Among 9 crystals that contain phosphorus, we look for one with a volume per atom of 15.031 Å³, within 0.500 Å³, calculating the volume per atom with PBE+D3(BJ) in VASP 6.6.1 for one candidate at a time.

We start from the mean atomic mass, known in advance for all candidates:

| candidate | structure | mean atomic mass (u) |
|---|---|---|
| Cd2PI | P3m1 | 96 |
| Al2GaPN4 | Pmm2 | 26 |
| Ga2PN | P3m1 | 46 |
| Zn2HgBiP | P4mm | 114 |
| P2S3 | Pnma | 32 |
| TaPbPCl | P3m1 | 114 |
| B2PN | Pmm2 | 17 |
| Mo2PS2 | R-3m | 57 |
| FeCuPCl | Pmm2 | 46 |

For crystals that contain phosphorus, earlier results indicate that the volume per atom is mostly larger where the mean atomic mass is higher. We rely on this when choosing candidates. For Al2GaPN4, the first candidate, we obtain 12.484 Å³. To bring the result up, we pick a crystal with a higher mean atomic mass, namely Ga2PN (46 u), and obtain 14.691 Å³. Ga2PN meets the target with 14.691 Å³, after two runs.